## Tuning the mean nearest-neighbour distance of In2Cd3SiO8 (Cm) by share of Cd replaced by Mg

Calculations with PBE in VASP were used to locate the share of Cd replaced by Mg at which the mean nearest-neighbour distance of In2Cd3SiO8 (Cm) came to 1.9667 Å, within 0.0060 Å. Only the settings 0, 33.3, 66.7 and 100 % were available for the calculations.

A first calculation was performed at 33.3 % and yielded 1.9771 Å. With the value above the target and only one run available, the direction was unknown. A second run at 100 % gave 1.9229 Å. The target lay between the results at 33.3 % and 100 %, so the next run was made at 66.7 %, between them. It gave 1.9488 Å. Although the target of 1.9667 Å lay between the results for the neighbouring settings 33.3 % and 66.7 %, neither was within the tolerance, and the search therefore found no suitable setting. The best result was 1.9771 Å, for 33.3 %. Interpolating linearly between the two gave an estimate of about 46 %.